The question is at which biaxial strain in the (100) plane the mean nearest-neighbour distance of Ti2NbAl5 (Pmm2) reaches 2.746 Å, within 0.001 Å. Calculations with PET-OMat-S in UPET answer it. Runs are available only at -3, -2, -1 and 0 %.

The first run, at -1 %, gives 2.750 Å.

So far the result is too high. Because stretching a crystal usually moves its atoms apart, the search moved to -3 %. That run gave 2.735 Å.

A linear estimate from the last two runs puts the target near -1.5 %. The closest setting is -2 %, which gives 2.746 Å.

This value lies close enough to the target of 2.746 Å. The search is complete.

The runs are summarized in the table below. They appear in the order in which they were carried out.

```
strain (%)  mean nearest-neighbour distance (Å)
-1                                        2.750
-3                                        2.735
-2                                        2.746
```